# Finding the share of Ge replaced by Hf at which Ge3SnO8 (P2) has a desired lattice parameter c

The aim was to find the share of Ge replaced by Hf at which Ge3SnO8 (P2) attained a lattice parameter c of 5.074 Å within 0.007 Å. Calculations were performed with PBEsol in CP2K 2026.2. Only the settings 0, 33.3, 66.7 and 100 % were available for the calculations.

The starting point was 100 %, with a result of 5.185 Å.

An extreme setting was used first, and its result was too high. This left settings on one side only. Of these, 66.7 % was calculated next, with a result of 5.094 Å.

Since the last change was in the correct direction but too small, we continued to 0 % and obtained 4.969 Å.

The results at 0 % and 66.7 % bracketed the target. A run at 33.3 %, within this interval, gave 5.077 Å.

The result was accordingly accepted as matching the target of 5.074 Å, and the search was stopped.

Interpolation between the runs indicated that exactly 5.074 Å would be reached at about 32.4 %.